## Among crystals that contain copper, a crystal with a given volume per atom

One at a time, 10 crystals that contain copper are calculated with PBE+D3(BJ) in GPAW until one shows a volume per atom of 20.2 Å³, within 0.3 Å³.

The following table gives the known mean atomic mass of each candidate.

\begin{tabular}{lr}
\hline
candidate & mean atomic mass (u) \\
\hline
Cu2PBr (P-6m2) & 59.5 \\
AlCuBr2Cl2 (Cm) & 53.5 \\
CuSbPCl (P3m1) & 62.9 \\
CuSbPBr (P3m1) & 74.0 \\
AlCuCl2F2 (P4mm) & 33.2 \\
CuSbPI (P3m1) & 85.8 \\
InCuSe2 (P-4m2) & 84.1 \\
Al3Cu (Cu3Au type) & 36.1 \\
InCuTe2 (P-4m2) & 108.4 \\
Cu2SbI (P3m1) & 93.9 \\
\hline
\end{tabular}

Among crystals that contain copper, a higher mean atomic mass has mostly gone with a larger volume per atom in earlier results, and this guides the search. The first candidate is InCuTe2, and its volume per atom comes out as 26.8 Å³. That is too high, so a crystal with a lower mean atomic mass comes next: CuSbPCl, whose mean atomic mass is 62.9 u. It gives 20.4 Å³. The crystal thus meets the target within the tolerance, and the search ended.